**ZnSiN2 (R-3m): choice of shear strain between [0001] and [11-20] for a target mean nearest-neighbour distance**

The target is a mean nearest-neighbour distance of 1.9510 Å for ZnSiN2 (R-3m), with a tolerance of 0.0010 Å. The setting varied is shear strain between [0001] and [11-20]. Each run is an LDA calculation in SIESTA. The choice of setting is limited to 0, +1.8, +3.6 and +5.4 %.

First run: 1.9741 Å at 0 %. The first run sat at the edge of the available settings. It came out too high. Settings on only one side are left to try. The run with +3.6 % gives 1.9589 Å. A linear estimate from the last two runs puts the target near +5.5 %. The run is made at +5.4 %, the closest available setting. The result is 1.9514 Å. The search ends here, after three runs. The result is within the tolerance.